There are 12 crystals that contain aluminium to choose from. We want one whose band gap is 2.267 eV, within 0.100 eV, and we calculate one candidate at a time with G0W0@LDA in ABINIT 10.8.3. Before these calculations, each structure had been relaxed with PBEsol.

We start from what is known. The following table lists the mean atomic mass of each candidate.

| candidate | structure | mean atomic mass (u) |
|---|---|---|
| AlInAsP | Pmm2 | 61.9 |
| Al3SbAs2 | P3m1 | 58.8 |
| AlIn2P3 | P3m1 | 58.3 |
| ScAlN2 | P3m1 | 25.0 |
| Al2GaP3 | P3m1 | 36.1 |
| Al2GaSb3 | P3m1 | 81.5 |
| Al2GaAs3 | P3m1 | 58.1 |
| AlGa2N3 | P3m1 | 34.7 |
| Al2AsP | P3m1 | 40.0 |
| Al2GaN3 | P3m1 | 27.6 |
| AlN | wurtzite | 20.5 |
| Al2InAsP2 | Cm | 50.9 |

We can make use of earlier results for crystals that contain aluminium. In those, the mean atomic mass and the band gap mostly move in opposite directions, so a higher mean atomic mass points to a smaller band gap.

First in line is Al2InAsP2. The calculated band gap is 2.129 eV. The value is below the target. We therefore choose Al2AsP, which has a lower mean atomic mass of 40.0 u, and obtain 2.205 eV. That value is near enough to the target, and we stop here with this crystal.